Among 13 films with (11-20) faces, a crystal with an ionisation energy of 5.490 eV, within 0.070 eV, is sought. Each ionisation energy comes from an rSCAN calculation in VASP 6.6.1, done one candidate after another. Relaxation of the structures had been done with r2SCAN in advance. For the candidates, earlier calculations provide the band gap listed here.

```
candidate,crystal structure,film,band gap (eV)
YTeCl(11-20),P6_3mc,8.5 Å,2.13
AlBN2(11-20),R3m,4.3 Å,1.58
InAlSb2(11-20),P3m1,4.5 Å,1.67
HgCdTe2(11-20),P3m1,6.9 Å,1.69
Zn2BeS3(11-20),P3m1,7.3 Å,3.52
NaBiS2(11-20),R-3m,12.2 Å,2.00
B2PN(11-20),R3m,10.1 Å,0.22
Mg3Se2S(11-20),P3m1,4.1 Å,3.30
NaSbO3(11-20),R-3,10.7 Å,2.66
NaYS2(11-20),R-3m,7.9 Å,2.82
GaAlN2(11-20),P3m1,4.7 Å,1.93
Ca2BrN(11-20),R-3m,3.7 Å,1.35
SnPb4TeS4(11-20),R3m,4.2 Å,1.55
```

Among films with (11-20) faces, a larger band gap has mostly gone with a higher ionisation energy in earlier results. The search uses this as a guide.

First, GaAlN2(11-20) is calculated, giving 5.687 eV.

Since the result is too high, HgCdTe2(11-20) is chosen for its smaller band gap (1.69 eV). It gives 5.571 eV.

Using a straight line through the last two results, the target band gap is about 1.52 eV. Among the remaining candidates SnPb4TeS4(11-20) is closest, at 1.55 eV, and yields 4.733 eV.

Since the result is too low, InAlSb2(11-20) is chosen for its larger band gap (1.67 eV). It gives 5.455 eV.

The search is complete, since this crystal's result is within the tolerance.